Pressure and the volume per atom of K6CrIrF12 (R-3m)

Calculations with PBE in VASP show at which pressure the volume per atom of K6CrIrF12 (R-3m) comes to 15.479 Å³, within 0.100 Å³. We can compute results at 0, 2, 4 and 8 GPa, and at no other setting.

The first run, at 0 GPa, gives 17.918 Å³. The current result is too high. Because pressure lowers the volume per atom, the search turned to 2 GPa, which gave 17.090 Å³.

A linear estimate from the last two runs points to about 5.9 GPa. We run the closest setting, 4 GPa, and get 16.454 Å³. The last two runs define a straight line. It meets the target near 7.1 GPa. The nearest setting we can use is 8 GPa, which gives 15.503 Å³. This meets the target of 15.479 Å³ within the tolerance. The search ends after four runs.